This search looks for the thickness of a film with (100) faces at which the band gap of CdHgS2 (Pna2_1) equals 1.827 eV, with a tolerance of 0.030 eV. The calculations are done with HSE06 in the unnamed plane-wave code. The accessible settings are limited to 3.6, 7.2, 10.8 and 14.3 Å.

The first run, at 3.6 Å, gives 2.292 eV.

A value too high at the extreme setting leaves settings on one side only. Of these, 10.8 Å comes next. Its result is 1.813 eV.

This is within the tolerance, and the search ends.